At which share of S replaced by Te does the lattice parameter a of GaCuS2 (I-42d) come to 5.7008 Å, within 0.0400 Å? Calculations with r2SCAN, run in the unnamed code, are used to find out. Runs can be carried out at 0, 25, 50, 75 and 100 %, and nowhere in between.

Starting at 25 %, the result is 5.4975 Å. This is too low, and a single run does not show which way to move, so a second run is made at 50 %. It gives 5.6730 Å. As this is within the tolerance around the target, the search ends.